Which strain along [001] under uniaxial stress gives TiWO5 (Amm2) a volume per atom of 13.448 Å³, within 0.020 Å³? This is found by calculation, with PET-OMat-S in UPET. Runs are possible only at 0, +1.5, +3 and +4.5 %.

The first run, at +1.5 %, gives 13.575 Å³. 0 % is tried next because the value so far is too high and stretching a crystal usually gives it more volume. The result is 13.447 Å³. This lies close enough to the target of 13.448 Å³, and the search stops after two runs. Exactly 13.448 Å³ would lie at roughly +0.01 %, by interpolation between runs.